Task: find which of 13 crystals of space group P3m1 that contain nitrogen has an elastic constant C13 of 87.5 GPa, within 6.0 GPa. Elastic constant C13 is calculated one candidate at a time with PBE in VASP.

Earlier calculations provide the following formation energies for the candidates.

```
candidate  formation energy (eV/atom)
TaNbN                          −0.833
ScInPN                         −0.640
InBPN                          −0.121
HgSiBiN                         0.484
TiWN                           −0.766
AlWCN                          −0.241
AlMoN2                         −0.630
Ga3InN4                        −0.269
YInN2                          −0.707
AlGa2N3                        −0.775
MgSiN2                         −0.831
HgSiSbN                         0.374
ScAlIn2N4                      −0.640
```

Earlier results for crystals of space group P3m1 that contain nitrogen show that those with a higher formation energy mostly have a lower elastic constant C13. This guides the choice of the next candidate. The search starts with InBPN: elastic constant C13 is 48.9 GPa. The value is too low. Ga3InN4, whose formation energy is lower at −0.269 eV/atom, gives 79.5 GPa. To raise the value, ScInPN (formation energy −0.640 eV/atom, so lower) is tried: 55.2 GPa. ScInPN shifted the value the wrong way. Formation energy does not account for everything here. TaNbN follows, chosen for its lower formation energy of −0.833 eV/atom. Result: 193.6 GPa. From a straight line through the last two points, the target lies at a formation energy of roughly −0.685 eV/atom. YInN2, with −0.707 eV/atom, comes closest and gives 87.3 GPa. The result lies within the tolerance, so the search stops at this crystal.